### Tuning the volume per atom of B2PN (Cm) through the strain along [010] under uniaxial stress

Which strain along [010] under uniaxial stress brings the volume per atom of B2PN (Cm) to 9.477 Å³, give or take 0.007 Å³? The answer comes from PET-OMat-S+D3(BJ) calculations in UPET. Results are available for -1.5, -0.75, 0, +0.75 and +1.5 %, and nowhere in between.

The first run, at +0.75 %, gives 9.539 Å³. It is known that stretching a crystal usually gives it more volume. With the current value too high, the next setting is 0 %, and it gives 9.504 Å³. Following a straight line through the last two points, the target should be reached near -0.58 %. At -0.75 %, the closest available setting, the result is 9.473 Å³. This meets the target: at -0.75 % the value is 9.473 Å³, close enough to 9.477 Å³, after three runs in all.

The table below lists every run described above, in the order in which they were made.

```
strain (%)  volume per atom (Å³)
0.75                       9.539
0                          9.504
-0.75                      9.473
```